Minimum direct gap of Si7SnC8 (R3m) as a function of strain along [11-20] under uniaxial stress

The strain along [11-20] under uniaxial stress is varied until the minimum direct gap of Si7SnC8 (R3m) equals 2.080 eV to within 0.002 eV. Each run is a calculation with PBE in the unnamed code. Calculations are available only at the following settings: -1, 0, +1 and +2 %.

An initial calculation at +2 % yields 2.085 eV.

At the extreme setting used first, the computed value is too high. The remaining settings lie on a single side, and +1 % is taken next. It gives 2.074 eV. The target of 2.080 eV lies between the results for +1 % and +2 %, which are neighbouring settings, but neither result is within the tolerance. The closer of the two is +2 %, with 2.085 eV. Linear interpolation between the two results places the target at about +1.5 %.